The question addressed by these PBEsol calculations in Quantum ESPRESSO is at which pressure the elastic constant C11 of Si (diamond) equals 181 GPa, within a tolerance of 2 GPa. Runs can be performed at 0, 2, 4, 6 and 8 GPa, and at no settings in between.

The first run, at 0 GPa, gives 157 GPa.

The opening run sat at one end of the available settings, and the value it produced was too low. The remaining candidates all lie on one side, so 2 GPa comes next. Its result is 165 GPa.

From the last two runs, a linear estimate puts the target at about 6.0 GPa. The closest setting available is 6 GPa, and there the result is 181 GPa.

The result lies within the tolerance, and the search is complete after three runs.